**Matching a set band gap within a group of crystals that contain indium**

We search 11 crystals that contain indium for a band gap of 0.26 eV, within 0.05 eV. Each candidate needs its own calculation. These use revPBE in GPAW 26.7.0. The crystal structures were relaxed beforehand with PBEsol.

For all candidates, the mean atomic mass is known in advance. It is listed below.

```
candidate            mean atomic mass (u)
InBAsN (P3m1)                       53.64
In2AsP (Cm)                         83.88
In4SbAs2P (P-42m)                   95.23
YScInN3 (P3m1)                      48.45
Ga2In4Sb3As3 (Amm2)                 99.06
AlInCu2S4 (I-4)                     49.64
In3Sb2As (P3m1)                    110.48
YScInN3 (P-3m1)                     48.45
ScIn3Cu4O8 (P2/m)                   48.22
YScInN3 (Imm2)                      48.45
In4Sb2AsP (Pm)                     101.09
```

For crystals that contain indium, earlier results link two properties. A higher mean atomic mass mostly comes with a smaller band gap. We pick candidates with this in mind.

1. In4SbAs2P is calculated first. Its band gap is 0.00 eV.
2. This is too low. So we pick a crystal with a lower mean atomic mass: In2AsP, with 83.88 u. It gives 0.27 eV.

The target of 0.26 eV is met by In2AsP, with 0.27 eV. In total we made two runs.